## Picking one of the crystals that contain germanium by its minimum direct gap

Among 11 crystals that contain germanium, we are looking for one whose minimum direct gap is 1.04 eV, to within 0.10 eV. Each candidate is calculated in turn with SCAN in VASP. Before these calculations, all structures were relaxed with PBE.

The following table gives the known mean atomic mass for every candidate.

| candidate | mean atomic mass (u) |
|---|---|
| ZnGeO2 (R-3m) | 42.5 |
| Ge2SnO6 (C222) | 40.0 |
| SiGeO4 (P2_1) | 27.5 |
| Zr3GeO8 (P2/m) | 39.5 |
| SiGe (Imm2) | 50.4 |
| SiGe2SnO8 (P2) | 35.0 |
| Si3Ge (C2/m) | 39.2 |
| MgGeP2 (I-42d) | 39.7 |
| Si9Ge (R3m) | 32.5 |
| HfSiGe2O8 (P2) | 40.0 |
| Si3Ge7 (R3m) | 59.3 |

Earlier results for crystals that contain germanium show that those with a higher mean atomic mass mostly have a smaller minimum direct gap. We use this to guide the choice among the candidates.

Our first calculation is for Si9Ge, with a result of 1.70 eV. That is too high, so next we take a crystal with a higher mean atomic mass: SiGe2SnO8, whose mean atomic mass is 35.0 u. It gives 2.39 eV. With SiGe2SnO8 we ended up further from the target, contrary to the rule of thumb. Clearly mean atomic mass does not decide everything, and we continue. We are too high, which points to a crystal with a higher mean atomic mass. With 42.5 u, ZnGeO2 fits, and it gives 1.04 eV. So this crystal is the one we were searching for, and we can stop here.